# Determination of the share of In replaced by Al at which In8Sb7As (Fmm2) attains a target band gap

It was to be determined at which share of In replaced by Al the band gap of In8Sb7As (Fmm2) comes to 0.43 eV within 0.05 eV. Calculations were performed with VASP 6.6.1 at the PBEsol level. Calculations can be performed only at the following settings: 0, 50, 87.5 and 100 %.

At 0 %, a value of 0.00 eV was obtained in the first run. A value below the target was obtained in the first run, which used a setting at one end of the range. The search is therefore continued on the one remaining side, with 50 %. The result is 0.40 eV. The target of 0.43 eV is thus met within the tolerance, and the search is ended after two runs.